We search 16 crystals that contain sodium for one with a shear modulus of 27 GPa to within 4 GPa, computing each candidate in turn with SevenNet-l3i5+D3(BJ) in SevenNet 0.13.0. For each candidate, the volume per atom is known from earlier calculations and is listed below.

```
candidate,structure,volume per atom (Å³)
NaYSn2O6,P4/mmm,13.0
BaNaHfNbO6,F-43m,13.7
KNaTa2O6,P4/mmm,12.7
Na2InH4BrO4,P4/nmm,13.5
Na3SbTe4,I-43m,29.4
Na2Sr2CS,P-6,21.1
Na2La2Si3O10,I4/mmm,10.6
Na3Li3CdBr8,C2/m,24.4
KNa3Se2,P-4m2,28.1
Na5Cl4F,I4/mmm,21.9
CsNaI2O8,R-3m,18.6
Na2InH4O4F,P4/nmm,12.4
Na3AsSe3,R3c,23.9
NaBiSe2,R-3m,25.9
NaLi7O4,Cm,8.6
Na2InH4IO4,P4/nmm,14.2
```

Guided by earlier results for crystals that contain sodium, in which the shear modulus is mostly lower where the volume per atom is larger, the search proceeds accordingly. For NaBiSe2, the first candidate, the shear modulus comes out as 19 GPa. Too low: the next candidate needs a smaller volume per atom. Na3Li3CdBr8, at 24.4 Å³, yields 13 GPa. Against expectation, the value for Na3Li3CdBr8 moved away from the target, showing that volume per atom is not all that counts. To raise the result, the search moves to a smaller volume per atom with Na5Cl4F (21.9 Å³), which gives 12 GPa. The result for Na5Cl4F moved away from the target, against the rule of thumb, so volume per atom does not account for everything. To raise the result, the search moves to a smaller volume per atom with Na2Sr2CS (21.1 Å³), which gives 26 GPa. The search concludes with this crystal, which matches the target.